Our question concerns Li2AlGaO4 (C222_1): which biaxial strain in the (001) plane yields a mean nearest-neighbour distance of 1.822 Å within 0.001 Å? We proceed by running SevenNet-0+D3(BJ) calculations in SevenNet 0.13.0. Since calculations could be done at -2, -1, 0, +1 and +2 % only, the question must be answered among these values.

At +1 %, the starting point, the result is 1.825 Å.

The value so far is too high. Since stretching a crystal usually moves its atoms apart, the next setting to try is -1 %, which gives 1.820 Å.

From a straight line through the two latest points, the target should lie at roughly -0.2 %. A run at 0 %, the nearest setting to this, yields 1.822 Å.

We have thus reached 1.822 Å within the tolerance, and the search finishes here.

The following table summarises each run in turn, from first to last.

| strain (%) | mean nearest-neighbour distance (Å) |
|---|---|
| 1 | 1.825 |
| -1 | 1.820 |
| 0 | 1.822 |